At which share of N replaced by P does the lattice parameter c of Ge2N2O (Cmc2_1) reach 5.1812 Å, within 0.0060 Å? Calculations with PET-OMat-S in UPET 0.3.1 answer this question. Calculations can only be run at 0, 4.17, 6.25 and 12.5 %.

A first run at 4.17 % results in 5.2154 Å.

Since the value is too high and the direction is not yet known, a second run follows at 12.5 %, giving 5.2889 Å.

From a linear estimate through the last two runs, the target lies at about 0.3 %. The closest setting, 0 %, gives 5.1784 Å.

Since the result falls within the tolerance of the target, the search ends.